Share of Ge replaced by Si as a means to set the volume per atom of NiPd2PtGe4 (Pm)

This search seeks the share of Ge replaced by Si at which the volume per atom of NiPd2PtGe4 (Pm) equals 16.1 Å³ within 0.1 Å³, computed with PBE in SIESTA 5.4.2. The accessible settings are restricted to 0, 25, 50, 75 and 100 %.

A first calculation at 75 % yields 15.0 Å³.

Too low, but the trend is not yet known. A second run at 50 % yields 15.4 Å³.

The last two results, joined by a straight line, meet the target near 6 %. At 0 %, the closest available setting, the value is 16.2 Å³.

This is within tolerance of the target, and no further runs are needed.